Searching crystals that contain carbon for a chosen band gap

The task is to find which of 10 crystals that contain carbon has a band gap of 3.468 eV, to within 0.100 eV. Calculations with rVV10 in the unnamed code give the band gap of one candidate at a time.

Earlier calculations supply the formation energy for all candidates, and the table below lists them.

```
candidate	structure	formation energy (eV/atom)
Si3Ge2Sn3C4	P3m1	0.47
H8C9S	P2_1/c	-0.11
Te2C	R-3c	1.09
CS2	R-3c	0.14
Se2C	R-3c	0.67
AsH5C4SO4	P-1	-0.43
H8SeC9	P2_1/c	-0.07
PH5C4SO4	P-1	-0.45
Te2H3C4NO	P-1	-0.01
CO2	R-3c	-1.44
```

Earlier results for crystals that contain carbon show that those with a higher formation energy mostly have a smaller band gap, and this guides the choice of the next candidate.

The search starts with H8SeC9, whose band gap comes out at 2.385 eV.

That is too low, so the next candidate has a lower formation energy: PH5C4SO4, at -0.45 eV/atom. It gives 2.566 eV.

The result falls short of the target. We turn to a crystal with a lower formation energy, CO2 with -1.44 eV/atom, and obtain 6.291 eV.

The search finds no crystal that meets the target. Its rule and the data collected so far limit the formation energy of the wanted crystal to the range from -1.44 eV/atom to -0.45 eV/atom, but the list of untried candidates contains none in that range. PH5C4SO4 gives the nearest value, 2.566 eV.